We search 10 crystals that contain cadmium for a formation energy of -0.557 eV/atom within 0.050 eV/atom, computing one candidate at a time with PBE in VASP 6.6.1.

Previous calculations supply the mean nearest-neighbour distance of all candidates, listed below.

```
candidate    structure  mean nearest-neighbour distance (Å)
CaMg10Cd        P6/mmm                               3.0892
CdS             P3_121                               2.5894
Mg5Cd3Se3S5         Cm                               2.5104
Cd4TeSe2S         Amm2                               2.6513
CaCdSn2O6           R3                               2.1234
Zn3Cd2Se2S3        R3m                               2.4363
Mg3Zn4CdO8          Pm                               2.0031
Be2Cd3S5           R3m                               2.2895
Zn2CdSnO4         P4mm                               2.0990
MgCd2SeS2         Imm2                               2.5440
```

Past results for crystals that contain cadmium guide the search. In these crystals a larger mean nearest-neighbour distance mostly means a higher formation energy. You start with Zn2CdSnO4, which gives -0.975 eV/atom. Too low, so you choose Be2Cd3S5, whose mean nearest-neighbour distance is larger at 2.2895 Å. The calculation gives -0.653 eV/atom. From a linear estimate, the target sits at a mean nearest-neighbour distance of about 2.3463 Å. Zn3Cd2Se2S3, with 2.4363 Å, is the nearest candidate left and gives -0.672 eV/atom. With Zn3Cd2Se2S3, the value moves the wrong way. The mean nearest-neighbour distance does not tell the whole story, so you keep searching. To raise the value, you take Mg5Cd3Se3S5, with a larger mean nearest-neighbour distance (2.5104 Å), and obtain -1.082 eV/atom. Contrary to the rule, Mg5Cd3Se3S5 moves away from the target. So the mean nearest-neighbour distance is only part of the picture, and the search goes on. To raise the value, you take Cd4TeSe2S, with a larger mean nearest-neighbour distance (2.6513 Å), and obtain -0.559 eV/atom. The value is close enough to -0.557 eV/atom, so this crystal is the answer.